Among 13 crystals of four elements, the aim was to find one whose mean nearest-neighbour distance is 2.5439 Å, give or take 0.0200 Å. Each candidate was calculated in turn with GFN1-xTB, using tblite.

For guidance, the table below gives the known mean atomic mass of each candidate.

```
candidate           mean atomic mass (u)
WMoSe2S2 (Cm)                      83.64
B5SbAs2P2 (Imm2)                   38.76
Si5Ge3SnC3 (Pm)                    42.75
Si3GeSnC5 (C222_1)                 33.56
GaIn4As2P3 (Cm)                    77.18
In3BAs2P2 (Pmm2)                   70.88
AlGa2InP4 (Amm2)                   50.64
GaIn2BN4 (Pm)                      45.78
Si2Ge4SnPb (Cm)                    84.07
Si5Ge5SnC (Pm)                     52.86
AlGa3SbAs3 (Pmm2)                  72.83
Al2Ga3As4P (Cm)                    59.38
TaWMo2Se8 (Cm)                     99.04
```

Within crystals of four elements, earlier results point to a larger mean nearest-neighbour distance for those with a higher mean atomic mass in most cases, so I used that as a guide. First up was In3BAs2P2, at 2.3117 Å. That is too low, so the next candidate had a higher mean atomic mass: Si2Ge4SnPb, at 84.07 u. It gave 2.5005 Å. With the result too low, I turned to TaWMo2Se8, which has a higher mean atomic mass (99.04 u), and obtained 2.5419 Å. So this is the crystal in question, and the search ended after three runs.